# Picking a candidate from crystals of space group C2/m with a given density

To find which of 12 crystals of space group C2/m has a density of 3.7 g/cm³ within 0.2 g/cm³, I calculated the density for one candidate at a time with PET-OMat-S+D3(BJ) in UPET.

The mean atomic mass of each candidate, known in advance, is listed here.

| candidate | mean atomic mass (u) |
|---|---|
| Zr3Se2S4 | 62 |
| TaAlO4 | 45 |
| Bi4AsTe4Br | 150 |
| Bi4AsTe4Cl | 146 |
| YSc6InN8 | 37 |
| InCuF4 | 42 |
| In2Si2O7 | 36 |
| MnH4Cl2O2 | 18 |
| Bi4AsTe4I | 155 |
| K2MgSnF6 | 34 |
| ZrHfSn2Se4S4 | 79 |
| Ba2TaBiO6 | 76 |

Among crystals of space group C2/m, a higher mean atomic mass has mostly gone together with a higher density in earlier results, and we can use that to pick candidates.

The first candidate is InCuF4, and its density comes out at 4.9 g/cm³. We are above the target, so I chose MnH4Cl2O2, which has a lower mean atomic mass (18 u). The calculation gives 2.4 g/cm³. Drawing a straight line through the last two points, the target sits near a mean atomic mass of 30 u. The closest remaining crystal is K2MgSnF6, at 34 u, which gives 3.6 g/cm³. So this crystal is the one, found after three runs.